Finding the biaxial strain in the (11-20) plane that gives TaAgN2 (R-3m) a wanted density

At which biaxial strain in the (11-20) plane does the density of TaAgN2 (R-3m) reach 9.517 g/cm³, within 0.010 g/cm³? This is answered with PBE calculations in VASP. The calculations are limited to -0.5, 0, +0.5 and +1 %, and no other settings are possible.

A first calculation at 0 % gives 9.623 g/cm³.

The value so far is too high. Since stretching a crystal usually lowers its density, the next setting should lie on the side that corrects this, so the next run uses +0.5 %. It gives 9.552 g/cm³.

Not far enough yet. The next setting, +1 %, lies further in the same direction and gives 9.480 g/cm³.

Since +0.5 % and +1 % are adjacent settings and the target 9.517 g/cm³ lies between their results, the search cannot go further. Neither result is within the tolerance. The closer is +0.5 %, giving 9.552 g/cm³. A linear estimate between the two places the target at roughly +0.74 %.

All runs from this search are collected below in the order they were carried out.

| strain (%) | density (g/cm³) |
|---|---|
| 0 | 9.623 |
| 0.5 | 9.552 |
| 1 | 9.480 |